At which share of Hf replaced by Zr does the density of HfSi2 (Cmcm) reach 5.640 g/cm³, within 0.200 g/cm³? We answer this with PET-OMAD-S calculations in UPET. The settings available for the runs are 0, 25, 50, 75 and 100 %, and no others.

First setting: 50 %. Result: 6.566 g/cm³.
That is too high. One run does not show which way to go, so a second run follows at 25 %. It gives 7.361 g/cm³.
A linear estimate based on the last two runs gives 79 %. Next is 75 %, the closest available setting, with a result of 5.780 g/cm³.
This meets the target of 5.640 g/cm³ within the tolerance. The search is complete.